Here the task is to find, among 10 crystals of three elements, a crystal whose minimum direct gap is 0.9 eV, with a tolerance of 0.1 eV. Each candidate is calculated separately with WC, running GPAW. These values rest on structures that had already been relaxed, using r2SCAN rather than the present method. I already know the mean atomic mass of all candidates. Here it is:

```
candidate  structure  mean atomic mass (u)
SrZn2As2       P-3m1                  73.6
SnSiO4      P2_12_12                  35.1
Cs3NbO8        I-42m                  51.6
Cd4CCl4       I4/mmm                  67.1
GePb3Te4      P4/mmm                 150.6
BaMoSe4       I4_1/a                  91.5
AlB5N6            R3                  13.8
In4SiO8         C2/m                  47.3
Hf3GeO8         Pmmm                  61.3
CsCd4P3       P4/mmm                  84.4
```

Among crystals of three elements, a higher mean atomic mass has mostly gone with a smaller minimum direct gap in earlier results, so I let that steer the search.

For Hf3GeO8, the first candidate, I find 1.5 eV. The result is too high. The next candidate should have a higher mean atomic mass, so I take SrZn2As2, with 73.6 u, and obtain 0.3 eV. A straight line through the last two results puts the target at a mean atomic mass of about 67.4 u. Of the crystals left, Cd4CCl4 comes nearest, at 67.1 u, and it gives 0.9 eV. With 0.9 eV, Cd4CCl4 meets the target. I needed three runs to get there.